Search over the pressure for a target Fermi velocity of In (I4/mmm)

We searched for the pressure that brought the Fermi velocity of In (I4/mmm) to 15.46 ×10⁵ m/s, within 0.02 ×10⁵ m/s, using AM05 calculations performed with Elk 10.4.9. Prior to these calculations, the structures were relaxed with PBEsol. The grid of settings comprised 0, 0.5, 1 and 1.5 GPa only.

At 0 GPa, the initial calculation yielded 15.16 ×10⁵ m/s.

A value that was too low came from the first run, which used an extreme setting. The remaining settings all lay on one side, so 0.5 GPa was taken next, with a result of 15.29 ×10⁵ m/s.

A linear estimate from the last two runs placed the target near 1.15 GPa, so the next run was made at 1 GPa, the closest available setting. It gave 15.40 ×10⁵ m/s.

The straight line through the previous two runs crossed the target at about 1.27 GPa. At 1.5 GPa, the setting nearest to this, the value was 15.50 ×10⁵ m/s.

The search ended without a suitable setting. The results for the neighbouring settings 1 GPa and 1.5 GPa bracketed the target of 15.46 ×10⁵ m/s, yet both lay outside the tolerance. Of the two, 1.5 GPa came closest, giving 15.50 ×10⁵ m/s, and a straight line between them reached the target at roughly 1.30 GPa.